Which of 13 crystals that contain carbon has a mean nearest-neighbour distance of 2.13 Å, within 0.02 Å, is examined here with vdW-DF-C09 in SIESTA 5.4.2, the mean nearest-neighbour distance being calculated for one candidate at a time.

The mean atomic mass is already known for each candidate and is listed in the following table.

| candidate | structure | mean atomic mass (u) |
|---|---|---|
| HfTi3CN3 | Amm2 | 47 |
| SrFeCO2 | P4/mmm | 37 |
| CaCdC2O6 | R-3 | 27 |
| HfSiC2 | P-4m2 | 58 |
| Zr5C2N3 | R-3m | 52 |
| TaVC | P3m1 | 81 |
| ZrHfC2 | P4/mmm | 73 |
| WC | WC type | 98 |
| Hf5AlSiC3 | R3m | 98 |
| SiC | NiAs type | 20 |
| NbWC | P3m1 | 96 |
| CaFeCO2 | P4/mmm | 28 |
| Sc2BC2 | I4/mmm | 25 |

Earlier results for crystals that contain carbon show that those with a higher mean atomic mass mostly have a larger mean nearest-neighbour distance. This trend was used to guide the choice of candidates. A value of 2.38 Å is found for the first candidate, Hf5AlSiC3. To lower the result, a crystal with a lower mean atomic mass is selected: ZrHfC2 (73 u). Its calculation yields 2.33 Å. The result lies above the target. Accordingly, HfTi3CN3, whose mean atomic mass of 47 u is lower, is calculated next and gives 2.13 Å. The target of 2.13 Å is reached within the tolerance, and the search was completed after three runs with this crystal.